The aim is to find the biaxial strain in the (0001) plane that brings the mean nearest-neighbour distance of SiC (P3m1) to 1.893 Å, within 0.001 Å. This is done by a sequence of calculations with PBEsol in the unnamed code. The settings open to calculation are restricted to -0.5, 0, +0.5 and +1 %.

At +0.5 %, the first run yields 1.891 Å. The value obtained so far is too low. Since stretching a crystal usually moves its atoms apart, the next run is made at +1 %, which gives 1.893 Å. With this result the target of 1.893 Å is reached within the tolerance, and the search is ended.